Using PBE in GPAW 26.7.0, the ionisation energy of 13 films that contain gallium is calculated one at a time until one comes to 7.265 eV, within 0.100 eV. Before these calculations, the structures had been relaxed with PBEsol.

The table below lists the band gap for each candidate, taken from earlier calculations.

| candidate | crystal structure | film | band gap (eV) |
|---|---|---|---|
| GaPO4(110) | C222_1 | 9.9 Å | 3.954 |
| Al3GaO6(11-20) | R-3 | 7.3 Å | 3.076 |
| Al2GaInP4(010) | Cm | 7.9 Å | 1.379 |
| Ga3AsP2(100) | I-4m2 | 5.8 Å | 0.264 |
| GaInSbP(11-20) | P3m1 | 8.4 Å | 0.971 |
| YGaO3(001) | C2/m | 18.1 Å | 1.731 |
| GaP(10-10) | wurtzite | 6.6 Å | 1.506 |
| Al3GaP4(010) | Cm | 5.8 Å | 1.226 |
| Ba3GaN3(0001) | – | 8 Å, Ga at the surface | 0.604 |
| Ga2InAs3(110) | Cmc2_1 | 8.0 Å | 1.349 |
| GaInAs2(100) | Pmn2_1 | 6.2 Å | 0.498 |
| Ga3SbAs2(010) | Imm2 | 18.6 Å | 0.564 |
| GaIn2N3(11-20) | P3m1 | 5.1 Å | 0.596 |

Among films that contain gallium, a larger band gap has mostly gone with a higher ionisation energy in earlier results. That helped decide which candidate to try. The first candidate was GaInAs2(100), with an ionisation energy of 4.918 eV. Since the result is below the target, I moved to a larger band gap and took Al3GaO6(11-20) (3.076 eV), which gave 7.276 eV. Since that is close enough to 7.265 eV, this crystal is the one the search was meant to find, and the search ends after two runs.